### Selection of crystals that contain aluminium by density

The question addressed here is which of 12 crystals that contain aluminium has a density of 9.411 g/cm³, within 0.200 g/cm³. The density is calculated for one candidate at a time with PBE in the unnamed plane-wave code.

The mean atomic mass of each candidate is already known and is listed in the following table.

| candidate | structure | mean atomic mass (u) |
|---|---|---|
| Al7Co4Cu3 | P3m1 | 44 |
| Al4SiC2 | R-3m | 23 |
| Al3GaSe6 | R3 | 62 |
| Al4Ni3Pt | Pm | 60 |
| Al2In3As5 | R3m | 77 |
| Al4NiCuPt2 | Amm2 | 78 |
| Al2AsP | P-4m2 | 40 |
| Zr3TiZnAl3 | Pm | 58 |
| YScAlN3 | Cc | 34 |
| Al2SbAs | Cm | 63 |
| Al3CoNiPt | C2/m | 66 |
| Sc4AlGaN6 | C2 | 30 |

The choice of candidates rests on earlier findings for crystals that contain aluminium, according to which their mean atomic masses and densities mostly increase together.

For Al3GaSe6, the first candidate, the density is found to be 4.861 g/cm³. As the result is too low, Al4NiCuPt2 is chosen next, its mean atomic mass of 78 u being higher. It produces 9.356 g/cm³. Accordingly, this is the crystal sought, and no further candidates need to be examined.